We searched for the pressure that brought the volume per atom of PI5 (P4/nmm) to 30.59 Å³, within 0.50 Å³, using r2SCAN+D3(BJ) calculations in VASP. Only the settings 0, 2, 4 and 8 GPa were accessible to the calculations.

At 0 GPa, the first calculation gave 39.96 Å³. The value at that point was too high. Since pressure lowers the volume per atom, the next run used 2 GPa, which gave 35.58 Å³. A straight line through the last two runs reached the target at about 4.3 GPa. The nearest available setting was 4 GPa, which gave 33.47 Å³. The last two runs, joined by a straight line, pointed to about 6.7 GPa. The next run was therefore made at 8 GPa, the nearest available setting, and gave 30.80 Å³. With this result inside the tolerance, the search was complete after four runs.